We searched for the share of N replaced by C that brought the mean nearest-neighbour distance of TaNbN2 (Pmm2) to 2.2431 Å, within 0.0020 Å, using PBE calculations performed with VASP. The grid of settings comprised 0, 25, 50, 75 and 100 % only.

The initial setting was 100 %, giving 2.2716 Å. A value that was too high came from the first run, which used an extreme setting. The remaining settings all lay on one side, so 50 % was taken next, with a result of 2.2427 Å.

This lay close enough to the target of 2.2431 Å, and the search stopped after two runs. Between the runs, interpolation gave about 50.7 % as the setting for exactly 2.2431 Å.